Using PET-MAD-S 1.6 in UPET, we searched among 12 crystals that contain zirconium for one whose elastic constant C11 is 520.0 GPa, allowing a deviation of 9.0 GPa, and calculated the candidates one by one. The mean nearest-neighbour distance of each candidate is known from earlier calculations and is listed in the table below.

<table>
<tr><th>candidate</th><th>mean nearest-neighbour distance (Å)</th></tr>
<tr><td>Zr3Ta2CN4 (I4/mmm)</td><td>2.23</td></tr>
<tr><td>Zr4AlSiN2 (P-6m2)</td><td>2.43</td></tr>
<tr><td>Zr4SiC3 (P6_3/mmc)</td><td>2.37</td></tr>
<tr><td>Zr4HgGeC2 (P-6m2)</td><td>2.48</td></tr>
<tr><td>Zr3Nb3C2N4 (P4mm)</td><td>2.23</td></tr>
<tr><td>ZrTiPd2Sn2 (P-4m2)</td><td>2.71</td></tr>
<tr><td>ZrWN (P4/nmm)</td><td>2.24</td></tr>
<tr><td>ZrSi4GeN8 (R3m)</td><td>1.86</td></tr>
<tr><td>ZrTi4N5 (I4/mmm)</td><td>2.10</td></tr>
<tr><td>Zr6CN3 (R3)</td><td>2.27</td></tr>
<tr><td>ZrSi8SnC10 (R3m)</td><td>1.91</td></tr>
<tr><td>Ba2ZrHfS6 (P-3m1)</td><td>2.72</td></tr>
</table>

Earlier results for crystals that contain zirconium show that those with a larger mean nearest-neighbour distance mostly have a lower elastic constant C11, and this was used to guide the choice of candidates.

For Zr4AlSiN2, the first candidate, the elastic constant C11 turned out to be 245.9 GPa. The result was too low. We therefore chose a candidate with a smaller mean nearest-neighbour distance, ZrSi4GeN8 with 1.86 Å, and obtained 520.2 GPa. The search therefore stopped with this crystal as the one being looked for.